## A wanted density among crystals of space group I4/mmm

We look for a density of 4.57 g/cm³, within 0.30 g/cm³, among 11 crystals of space group I4/mmm. Each candidate is calculated in turn with PBEsol in the unnamed plane-wave code.

The mean atomic mass of each candidate is already known and is listed below.

```
candidate,mean atomic mass (u)
BaNi2As2,80.91
MnAu2,149.63
RbBr,82.69
Sr,87.62
PtSb2,146.20
Fe2Si,46.59
V,50.94
VSi2,35.70
ScAl3,31.48
Be12Mo,15.70
MgSi3,27.14
```

Among crystals of space group I4/mmm, a higher mean atomic mass has mostly gone with a higher density in earlier results. The search uses this to pick candidates.

For Be12Mo, the first candidate, the result is 3.14 g/cm³. Too low, so a higher mean atomic mass is wanted next. ScAl3, with 31.48 u, gives 3.00 g/cm³. ScAl3 does not follow the rule of thumb: its result is further from the target. Other factors besides mean atomic mass play a part, so we go on. Since the value lies below the target, we take V, whose mean atomic mass is higher at 50.94 u. Its result is 6.47 g/cm³. A straight line through the last two results puts the target at a mean atomic mass of about 40.28 u. Of the crystals left, VSi2 comes nearest, at 35.70 u, and gives 4.74 g/cm³. The result is within the tolerance. This is the crystal we were searching for.